The aim was to find the strain along [0001] under uniaxial stress that brings the band gap of Si3Ge3N8 (R3) to 4.885 eV, within 0.009 eV. The calculations used PBE0@PBE in GPAW. Structural relaxation was carried out earlier with a separate method, PBE. The calculations are limited to -0.75, 0, +0.75 and +1.5 %.

A first calculation at −0.75 % yielded 5.067 eV. Starting at the limit of the range, the first run gave too high a value. The remaining settings all lie on one side of it. Of these, +0.75 % comes next. Its run gives 4.974 eV. The last change moved toward the target but fell short. A run further on, at +1.5 %, gave 4.879 eV. This lies within the tolerance of the target value. No further runs are needed. From interpolation between the runs, exactly 4.885 eV corresponds to about +1.453 %.

The runs described in this section are listed below in the order of execution.

\begin{tabular}{lr}
\hline
strain (\%) & band gap (eV) \\
\hline
-0.75 & 5.067 \\
0.75 & 4.974 \\
1.5 & 4.879 \\
\hline
\end{tabular}